### Which of the crystals of four elements has the wanted effective hole mass

Among 10 crystals of four elements, we look for an effective hole mass of 0.348 mₑ, within 0.010 mₑ. Calculations with PBE+D3 in CP2K handle one candidate at a time. The atomic positions and cells come from an earlier relaxation with PBEsol. Earlier calculations already give the minimum direct gap of each candidate. The table below lists them.

| candidate | minimum direct gap (eV) |
|---|---|
| Zn2Cd4Se3S3 (P3m1) | 0.7 |
| Rb2LuAgI6 (Fm-3m) | 2.3 |
| K3Na3Cu6As4 (Cm) | 0.7 |
| K2LuAgI6 (Fm-3m) | 2.3 |
| CsAgPb2Br6 (P4/mmm) | 1.3 |
| Zn2Cd2TeSe3 (Cm) | 0.4 |
| MgZn4CdTe6 (C2) | 1.3 |
| AlGaIn2O6 (P-6m2) | 2.2 |
| Mg2ZnHg2Te5 (Cm) | 0.7 |
| MgZn4CdS6 (C2) | 2.1 |

For crystals of four elements, the minimum direct gap and the effective hole mass tend to rise together. Earlier results show that a larger minimum direct gap mostly means a larger effective hole mass. The search follows that hint. The first candidate is Zn2Cd2TeSe3. Its effective hole mass comes out at 0.193 mₑ. The result falls short. We turn to a crystal with a larger minimum direct gap: Zn2Cd4Se3S3, at 0.7 eV. Its result is 0.301 mₑ. The result is too low. The next pick is CsAgPb2Br6, with a larger minimum direct gap of 1.3 eV. It returns 0.342 mₑ. This crystal matches 0.348 mₑ closely enough. The search is over.